**Finding the biaxial strain in the (001) plane that gives IrRu3 (Pmm2) a chosen density of states near the Fermi level**

Using PBE in VASP, we search for the biaxial strain in the (001) plane at which the density of states near the Fermi level of IrRu3 (Pmm2) equals 0.88 states/eV per atom, give or take 0.01 states/eV per atom. Calculations are available only at 0, +1.5, +3 and +4.5 %, so the answer has to be one of these settings.

The first run, at 0 %, gives 0.86 states/eV per atom. Starting from the end of the range gave a value that was too low. That leaves settings on one side only. With +3 % the result is 0.93 states/eV per atom. Fitting a straight line to the last two runs puts the target at about +0.9 %. We take +1.5 %, as close as we can get, and find 0.89 states/eV per atom. That is close enough to 0.88 states/eV per atom, and the search stops after three runs.